The task is to determine the pressure that brings the change in volume per atom of LiZnAuSn (F-43m) to -3.638 % ± 0.200 %, by calculations with PET-OMAD-S in UPET. Results can be obtained at 1.5, 3, 4.5 and 6 GPa, but not at intermediate settings.

At 6 GPa, the starting point, the result is -6.722 %.

A value too low at the extreme setting leaves settings on one side only. Of these, 3 GPa comes next. Its result is -3.724 %. This is within the tolerance, and the search ends.